We looked for a crystal among 10 crystals that contain aluminium whose effective electron mass is 0.432 mₑ, with a tolerance of 0.020 mₑ. Each candidate was calculated in turn with PBE in VASP 6.6.1.

We start from the band gaps of the candidates, which were calculated before:

| candidate | structure | band gap (eV) |
|---|---|---|
| Al3Ga2InN6 | Pm | 1.8 |
| AlIn2N3 | P-3m1 | 0.9 |
| AlIn3As2P2 | Amm2 | 0.4 |
| Y2AlInO6 | R3 | 3.4 |
| AlB5N6 | P31m | 5.2 |
| Al2O3 | Pnnm | 3.4 |
| AlGaBP3 | Imm2 | 0.8 |
| Al3In2As4P | Cm | 0.8 |
| YAlN2 | R-3m | 0.7 |
| Al2AsP | P2_13 | 0.7 |

Previous results for crystals that contain aluminium suggest that the band gap and the effective electron mass tend to rise together: a larger band gap mostly means a larger effective electron mass. We let this guide our choice. For Al2AsP, our first candidate, we get an effective electron mass of 0.098 mₑ. The result is too low. Y2AlInO6, with a band gap of 3.4 eV, is a candidate with a larger band gap, and it gives 0.421 mₑ. This crystal fits the target of 0.432 mₑ, and the search ends after two runs.